There are 12 crystals that contain iron to choose from. We want one with a mean nearest-neighbour distance of 2.6322 Å, give or take 0.0200 Å. Each candidate is calculated in turn with RPBE in VASP.

One property is known from the start: the mean atomic mass. The table lists it for every candidate.

```json
[
  {"candidate": "AlFeMo", "structure": "I4mm", "mean atomic mass (u)": 60},
  {"candidate": "LaFe2Ge2", "structure": "I4/mmm", "mean atomic mass (u)": 79},
  {"candidate": "Fe2Co3Pd3", "structure": "P-4m2", "mean atomic mass (u)": 76},
  {"candidate": "FeSi", "structure": "rock salt", "mean atomic mass (u)": 42},
  {"candidate": "AlFe2BiO6", "structure": "R3", "mean atomic mass (u)": 44},
  {"candidate": "SrFeCO2", "structure": "P4/mmm", "mean atomic mass (u)": 37},
  {"candidate": "FeSi", "structure": "P6_3/mmc", "mean atomic mass (u)": 42},
  {"candidate": "LaFe2Si2", "structure": "I4/mmm", "mean atomic mass (u)": 61},
  {"candidate": "ScFe2BiO6", "structure": "R3", "mean atomic mass (u)": 46},
  {"candidate": "LaFe2BiO6", "structure": "R3", "mean atomic mass (u)": 56},
  {"candidate": "Fe2Co3Pt3", "structure": "P-4m2", "mean atomic mass (u)": 109},
  {"candidate": "InFe2BiO6", "structure": "R3", "mean atomic mass (u)": 53}
]
```

A rule of thumb guides the next pick. In earlier results for crystals that contain iron, those with a higher mean atomic mass mostly have a larger mean nearest-neighbour distance.

1. We start with LaFe2Si2. The result is 2.4821 Å.
2. That falls short. Next is Fe2Co3Pd3, whose mean atomic mass is higher at 76 u. The calculation yields 2.6075 Å.
3. A linear estimate puts the ideal mean atomic mass at about 79 u. Among those left, LaFe2Ge2 is nearest with 79 u. It gives 2.5501 Å.
4. The result for LaFe2Ge2 moved away from the target, against the rule of thumb. So the mean atomic mass is not all that counts. The search goes on. To bring the value up, we need a higher mean atomic mass. Fe2Co3Pt3 has 109 u and gives 2.6286 Å.

This is the crystal the search was looking for.